At what share of Sb replaced by As does the density of Al3GaSb3P (Amm2) equal 3.85 g/cm³ to within 0.02 g/cm³? This is determined by PBE calculations in VASP 6.6.1. Runs can be performed at 0, 33.3, 66.7 and 100 %, and at no other setting.

The search begins at 0 %, where the value obtained is 4.12 g/cm³. With 33.3 %, the next run gives 4.00 g/cm³. This setting was chosen because the first run, made at the outermost available setting, gave a value above the target, which leaves settings on one side only. A straight line through the last two runs reaches the target at about 75 %. The nearest available setting is 66.7 %, which gives 3.86 g/cm³. The tolerance is met, and no further runs are needed. The search took three runs.